## Tuning the density of YSc2GaN4 (P4/mmm) through the biaxial strain in the (001) plane

The biaxial strain in the (001) plane is varied until the density of YSc2GaN4 (P4/mmm) lies within 0.01 g/cm³ of 5.18 g/cm³. The density is obtained with PET-MAD-S 1.6 in UPET. Only the settings -1.5, -0.75, 0, +0.75 and +1.5 % are available for calculation.

A first calculation at 0 % gives 5.29 g/cm³.

The search has so far given a value that is too high. We used the fact that stretching a crystal usually lowers its density to choose the next setting. That setting is +1.5 %. The result is 5.18 g/cm³. The deviation from 5.18 g/cm³ is within the tolerance. In total, the search took two runs.